We want the volume per atom of ZnS (wurtzite) to be 18.27 Å³, within 0.03 Å³. The question is which uniaxial strain along z gives this. Calculations with LDA in the unnamed plane-wave code answer it. The allowed settings are -3, -2.4, -1.8, -1.2, -0.6 and 0 %. We cannot run a calculation at any other setting.

We start at 0 %. The result is 18.59 Å³. We have a value that is too high. It is known that stretching a crystal usually gives it more volume. This points to -1.2 % as the next setting. That run gives 18.36 Å³. A linear estimate from the last two runs gives about -1.67 %. The nearest available setting is -1.8 %. There we get 18.25 Å³. This is within the tolerance, so the search ends.